The task is to pick out, from 12 crystals that contain bismuth, a crystal whose effective electron mass is 0.41 mₑ within 0.03 mₑ. Candidates are run one after another with rev-vdW-DF2 in VASP 6.6.1.

Band gap for each candidate, from earlier calculations:

```
candidate          band gap (eV)
LiBiO2 (P4mm)              1.580
AuBiF4 (Cmmm)              0.366
NbSn2BiO6 (R3)             1.975
Bi2S2O (P4/nmm)            0.906
BiSbTe2S (Cm)              0.530
BiSI (Pnma)                1.680
BiSbTeSe2 (P2/m)           0.327
GeSnBi4Te8 (C2/m)          0.398
BiSCl (Pnma)               1.763
PbBi2Se4 (R-3m)            0.299
Bi6Te3Se4S2 (P-1)          0.691
Ca2Bi2Se5 (P-3m1)          0.761
```

In earlier results for crystals that contain bismuth, a larger effective electron mass was mostly found together with a larger band gap. This steers the choice. First candidate: BiSbTeSe2, effective electron mass 0.11 mₑ. Result below target. Next candidate Bi2S2O, whose band gap of 0.906 eV is larger. It gives 0.22 mₑ. A straight line through the last two results puts the target at a band gap of about 1.906 eV. Nearest of those left is NbSn2BiO6, at 1.975 eV, and it gives 1.21 mₑ. Going to a smaller band gap because the value is too high: LiBiO2, band gap 1.580 eV, result 0.65 mₑ. Stopping the search here. Judging by the results and the rule behind the search, the wanted band gap should lie between 0.906 eV and 1.580 eV, and there is no untried candidate in that range. Closest so far is Bi2S2O at 0.22 mₑ, against a target of 0.41 mₑ.